At which biaxial strain in the (0001) plane does the maximum zone-centre phonon frequency without LO shift of ZnO (wurtzite) reach 506.07 cm⁻¹, within 3.00 cm⁻¹? I answered this with PBEsol calculations in Quantum ESPRESSO 7.5. I have -3, -1.5, 0, +1.5 and +3 % to choose from when setting up runs, and nothing in between.

The first run, at 0 %, gives 535.35 cm⁻¹. Since the result is too high and I could not yet tell which way to move, I tried -3 %: 570.24 cm⁻¹. A straight line through the last two runs reaches the target at about +2.5 %. The nearest setting available is +3 %, which gives 504.98 cm⁻¹. The target of 506.07 cm⁻¹ is met within the tolerance, and the search stops.